Among 13 crystals of space group Cm, a crystal with an effective electron mass of 0.262 mₑ (tolerance 0.007 mₑ) is sought. Candidates are calculated one after the other with PBE+D3(BJ) using GPAW. The geometries used here had been relaxed with PBE.

The table below lists the candidates together with their band gap, as obtained in earlier calculations.

```
candidate	band gap (eV)
GaIn3O6	1.04
AlInO3	1.93
AlGa5SbP5	0.33
MgZn3Te4	1.18
MgZn3S4	2.25
Ga3In3As2P4	0.31
Zn2CdHgTe4	0.34
MgZn3O4	1.27
MgZn3Se4	1.40
Al6SbAs3P2	1.33
AlGa3Se6	0.72
AlIn2As2P	0.46
AlGaIn2O6	1.38
```

Among crystals of space group Cm, those with a larger band gap have mostly been found to have a larger effective electron mass as well. The choice is guided accordingly. A first calculation is made for AlGa3Se6, giving 0.188 mₑ. Too low a value calls for a larger band gap, and Al6SbAs3P2, with 1.33 eV, is calculated next, yielding 0.176 mₑ. Contrary to the rule of thumb, the result for Al6SbAs3P2 moved away from the target. The band gap is therefore not a sufficient guide, and the search is continued. As the value lies below the target, AlInO3 is selected, having a larger band gap of 1.93 eV. It gives 0.260 mₑ. The crystal looked for is thus identified, its result matching the target of 0.262 mₑ.